Which of 12 crystals that contain cadmium has an effective electron mass of 0.11 mₑ, within 0.01 mₑ? The effective electron mass is calculated for one candidate at a time, with PBE in VASP 6.6.1. The band gap of each candidate is known from earlier calculations. The table below lists them.

| candidate | structure | band gap (eV) |
|---|---|---|
| AlGaCdS4 | I-4 | 2.35 |
| ZnCdP2O7 | C2 | 3.22 |
| Mg6ZnCdSe8 | C2/m | 0.54 |
| CaCdSeS | Pmm2 | 1.70 |
| CdHg3Sb4S8Cl4 | Pm | 1.15 |
| Zn3Cd2PbSe6 | Cm | 1.23 |
| CaZnCdTe3 | P3m1 | 0.82 |
| Cs2CdHgF6 | Fm-3m | 1.75 |
| ZnCdSnO4 | Pmc2_1 | 0.54 |
| Cd4HgS5 | R3m | 0.52 |
| ZnCdTe2 | P-4m2 | 0.71 |
| Mg2Cd3HgTe6 | Cm | 0.78 |

The search relies on earlier results for crystals that contain cadmium. In these, the effective electron mass is mostly larger where the band gap is larger.

CdHg3Sb4S8Cl4 is calculated first. It gives 0.36 mₑ.

The result is above the target. Cd4HgS5 has a smaller band gap (0.52 eV) and is tried next. It gives 0.08 mₑ.

That is too low. Next comes a crystal with a larger band gap: Mg2Cd3HgTe6, at 0.78 eV. It gives 0.08 mₑ.

Too low. So the next pick has a larger band gap. CaZnCdTe3, with 0.82 eV, gives 0.10 mₑ.

The target was 0.11 mₑ. This crystal meets it. No further candidates are needed.